We look for the biaxial strain in the (001) plane at which the density of SiGe3O8 (Cmmm) reaches 5.49 g/cm³ within 0.01 g/cm³, and answer this with PBEsol calculations in VASP 6.6.1. Only the settings 0, +1, +2 and +3 % are open to calculation.

A first calculation at +2 % gives 5.58 g/cm³.
The value so far is too high. Since stretching a crystal usually lowers its density, the next run moves to +3 %, which gives 5.50 g/cm³.
This is close enough to the target of 5.49 g/cm³, which ends the search after two runs.